The question here is at which pressure the mean nearest-neighbour distance of CoGe (P2_13) reaches 2.365 Å, within 0.001 Å. We'll answer it with WC calculations in SIESTA. Keep in mind that the choices are 0, 2, 4, 6 and 8 GPa. We can't do a run at any other setting.

First try: 4 GPa, which gives 2.359 Å. We know that pressure usually brings the atoms closer together. With the current value too low, the sensible next step is 2 GPa, and that gives 2.365 Å. That's within the tolerance of the target, so we can stop here.